For Ga5As2P3 (R3m), we vary the biaxial strain in the (0001) plane and calculate the band gap with PBE in Quantum ESPRESSO until it meets 0.89 eV, within 0.01 eV. Our setup supports runs at -2.25, -1.5, -0.75 and 0 % only.

A first run at 0 % returns 0.79 eV. The first run uses a setting at the end of the available range and gives a value that is too low. Only settings on one side remain, so the next run uses -0.75 %, which gives 0.84 eV.

A straight line through the last two runs reaches the target at about -1.50 %. The nearest available setting is -1.5 %, which gives 0.87 eV. From a linear estimate on the last two points, the target lies at about -2.00 %. The run at the nearest setting, -2.25 %, gives 0.89 eV. With the result inside the tolerance around the target of 0.89 eV, the search finishes after four runs.